Question: which of the 11 crystals that contain sulfur has a mean nearest-neighbour distance of 2.15 Å, within 0.01 Å? I calculate the mean nearest-neighbour distance with optB88-vdW in CP2K, one candidate at a time. The mean atomic mass is already known for every candidate:

| candidate | structure | mean atomic mass (u) |
|---|---|---|
| TiNbSeS3 | P3m1 | 52.7 |
| HfSn3SeS7 | Pm | 69.8 |
| Ge2SeS | Pmc2_1 | 64.1 |
| HfS2 | P6_3mc | 80.9 |
| NbSnSe3S | P3m1 | 80.1 |
| SiS2 | Ibam | 30.7 |
| Al2CdS4 | spinel | 42.1 |
| TiWSeS3 | P3m1 | 67.8 |
| HfSeS | P-3m1 | 96.5 |
| Ge2Sn2TeSe2S | Pm | 87.5 |
| WSnS4 | P3m1 | 71.8 |

For crystals that contain sulfur, earlier results suggest that the mean nearest-neighbour distance is mostly larger where the mean atomic mass is higher. I pick candidates on that basis.

I begin with WSnS4 and get 2.52 Å. Since the value is too high, I pick Al2CdS4, whose mean atomic mass is lower at 42.1 u. Result: 2.46 Å. Too high. I switch to a lower mean atomic mass, choosing SiS2 at 30.7 u: 2.15 Å. This is the crystal I was looking for, and the search ends after three runs.